# Finding the share of Ti replaced by Hf that gives Y2Ti2O7 (Fd-3m) the wanted refractive index

Let's find which share of Ti replaced by Hf brings the refractive index of Y2Ti2O7 (Fd-3m) to 2.146, within 0.020. The calculations use PBEsol in VASP. We can only run the calculation at a fixed set of settings, namely 0, 25, 50, 75 and 100 %.

We start at 0 % and get 2.451. So the opening run was at the edge of the range, and it gave too high a value. There is no room to go further out, which means every remaining candidate is on one side. We take 25 % next and get 2.367. Using a straight line through the two latest runs, we'd expect the target at about 91 %. We run the nearest setting, 100 %, and get 2.138. That meets the target of 2.146 within the tolerance. The search took three runs in total.